Calculations with PBE in VASP are used to find at which strain along [001] under uniaxial stress the uniaxial stress of Hf3SnO8 (Amm2) comes to 3.166 GPa, within 0.300 GPa. Runs could be performed at -1.5, -0.75, +0.75 and +1.5 % and at no other settings.

To begin with, a run at +0.75 % gives 1.665 GPa. Here the value was too low, and more stretching needs more tensile stress. The next setting chosen on that basis was +1.5 %, giving 3.192 GPa.

The result falls within the tolerance, which concluded the search. By interpolation, the value would be exactly 3.166 GPa at about +1.487 %.